## Matching a wanted density among crystals of three elements

Which of 17 crystals of three elements has a density of 5.07 g/cm³, to within 0.30 g/cm³? We calculate the density with PBE in VASP 6.6.1, one candidate at a time.

Each candidate's mean atomic mass is already available. The table below collects these values.

```
candidate  structure  mean atomic mass (u)
KTlO2           R-3m                  68.9
Fe2CoNi         P4mm                  57.3
NbAlTe2        P-3m1                  93.8
NbW2C3         P-3m1                  82.8
LiNiO2        P4/mmm                  24.4
Eu3GaO         Pm-3m                 108.3
CuPd2Sn         P3m1                  98.8
TiTaRu2         P2/m                 107.7
CoNi3Si4          R3                  43.4
TiTaMo10      I4/mmm                  99.0
Pd2BiSb        P-6m2                 135.9
Co3Ni2Pd        P3m1                  66.8
MgSiN2         I-42d                  20.1
Zn2CdSb2       P-3m1                  97.3
CuRh2Mo2        I4mm                  92.3
Al3Ru2W3        Pmm2                 104.3
BaMnPb2       I4/mmm                 151.7
```

Earlier results for crystals of three elements show that those with a higher mean atomic mass mostly have a higher density. We use this to guide the choice.

The first candidate is Pd2BiSb, and its density comes out as 10.15 g/cm³. Since we are above the target, we choose a crystal with a lower mean atomic mass. KTlO2, at 68.9 u, gives 6.95 g/cm³. Joining the last two results by a straight line, we expect the target at a mean atomic mass near 29.5 u. The closest remaining candidate is LiNiO2 (24.4 u), which gives 5.03 g/cm³. The search is finished, since this crystal comes close enough to 5.07 g/cm³. It took three runs.